Which strain along [001] under uniaxial stress gives LiF (rock salt) a band gap of 11.009 eV, within 0.005 eV? Calculations with HSE06@PBE in GPAW settle this. The crystal structures used here are relaxed beforehand with PBE. The workflow accepts only -1, -0.5, 0, +0.5 and +1 % as settings, so the answer has to come from this list.

The first run, at 0 %, gives 11.042 eV. Since the value is too high and one point gives no direction, we add a run at -1 %, which yields 11.067 eV. The linear estimate from the last two runs points to about +1.32 %, so we run the nearest setting, +1 %, and get 10.973 eV. The target lies between the results at 0 % and +1 %, so we try +0.5 %, which lies between them. It gives 11.009 eV. That is close enough to the target of 11.009 eV, and the search ends.